We want to find the biaxial strain in the (001) plane at which W18O49 (P2/m) has a mean nearest-neighbour distance of 1.884 Å, allowing 0.001 Å either way. Each run is a calculation with PET-MAD-S 1.6 in UPET 0.3.1. Runs are available at -0.75, 0, +0.75 and +1.5 % and at no other settings.

Our starting point is −0.75 %, which gives 1.878 Å.

The value so far is too low. We know that stretching a crystal usually moves its atoms apart, so the next setting to try is 0 %. It gives 1.884 Å.

This lies within the tolerance, so we are done.